At which pressure does the lattice parameter c of BaHfAl2O6 (P4/mmm) come to 7.391 Å? The tolerance is 0.010 Å. To answer this, I ran PET-MAD-S 1.6 calculations in UPET 0.3.1. Runs are possible only at the following settings: 0, 5, 10 and 20 GPa.

A first run is made at 10 GPa. It gives 7.333 Å. So far the result is too low. Since pressure usually shortens the lattice parameters, the next setting should be 0 GPa. The run with 0 GPa gives 7.454 Å.

A straight line through the last two runs reaches the target at about 5.2 GPa. The nearest available setting is 5 GPa. It gives 7.389 Å. The result matches 7.391 Å within the tolerance. So the search stops after three runs.

The following table gives each run in the order of calculation.

| pressure (GPa) | c (Å) |
|---|---|
| 10 | 7.333 |
| 0 | 7.454 |
| 5 | 7.389 |